This search covers 10 crystals of space group P6/mmm that contain silicon. The target density is 7.3 g/cm³, with a tolerance of 0.2 g/cm³. One candidate at a time is calculated with PBE, using VASP.

For every candidate, the mean atomic mass is known beforehand. The following table gives it.

| candidate | mean atomic mass (u) |
|---|---|
| HfSi3B2 | 47 |
| Si5Ge2 | 41 |
| Ta2Si2O | 87 |
| BeHg2Si3 | 82 |
| K2SiB2 | 26 |
| SiGe2N | 47 |
| Si2F | 25 |
| SiGe4 | 64 |
| SiSbTe2 | 101 |
| SiAs5 | 67 |

Earlier results for crystals of space group P6/mmm that contain silicon help here. In them, mean atomic mass and density mostly increase together. The choice of candidate follows from this.

1. First, SiGe4 is calculated. Its density is 5.6 g/cm³.
2. This is below the target. A higher mean atomic mass should help. Ta2Si2O has a mean atomic mass of 87 u, and its result is 7.8 g/cm³.
3. A linear estimate suggests a mean atomic mass of about 82 u. No remaining candidate is closer to this than BeHg2Si3, at 82 u. The calculation gives 7.3 g/cm³.

This is within the tolerance of the target. This crystal is the one we were looking for.